Search among point defects in crystals that contain cadmium for a given change in volume per atom

Which of 10 point defects in crystals that contain cadmium has a change in volume per atom of −2.070 %, within 0.200 %? The change in volume per atom is calculated for one candidate at a time with PBE+D3 in CP2K. For each candidate, the distance to the site's neighbours has already been calculated. The values are as follows.

| candidate | crystal structure | defect | mean distance to neighbours (Å) |
|---|---|---|---|
| CdHgI4 | P-4m2 | 6.25% Te | 2.78 |
| Cd2PCl | R3m | Se-doped, +2.4% biaxial strain in the (0001) plane, cell of 28 atoms | 2.70 |
| BaCd2As2 | P-3m1 | 25% Al | 2.69 |
| Cd2SeS | R-3m | Cl-doped, cell of 28 atoms | 2.91 |
| CdHgTeSe | R3m | In-doped, cell of 28 atoms | 2.77 |
| Cd2HgTe2Se | P3m1 | 25% As | 2.63 |
| Cd3Hg2Te5 | I-4m2 | 20% As | 2.64 |
| CdTe | zinc blende | Bi-doped, cell of 32 atoms | 2.84 |
| HgCdTe2 | R3m | In-doped, cell of 28 atoms | 2.87 |
| CdSn5O6 | Pmm2 | Sb-doped, cell of 24 atoms | 2.15 |

Within point defects in crystals that contain cadmium, earlier work shows that a larger change in volume per atom is mostly found together with a larger distance to the site's neighbours, and candidates are chosen accordingly. Starting with In-doped CdHgTeSe, one obtains 0.975 %. With the result above the target, Cd3Hg2Te5 with 20% As follows, having a distance to the site's neighbours of 2.64 Å, which is smaller. Its result is −4.773 %. A linear estimate from the last two results places the target near a distance to the site's neighbours of 2.70 Å. The closest remaining candidate is Se-doped Cd2PCl, at 2.70 Å, which yields 0.707 %. Drawing a straight line through the two latest results gives a distance to the site's neighbours of roughly 2.67 Å. BaCd2As2 with 25% Al, with 2.69 Å, is nearest among those remaining and returns −1.619 %. Outcome: no match found. The results gathered, taken together with the rule that steered the search, place the distance to the site's neighbours of the wanted crystal between 2.64 Å and 2.69 Å. No remaining candidate has a distance to the site's neighbours in that interval. Closest result: BaCd2As2 with 25% Al, with −1.619 %.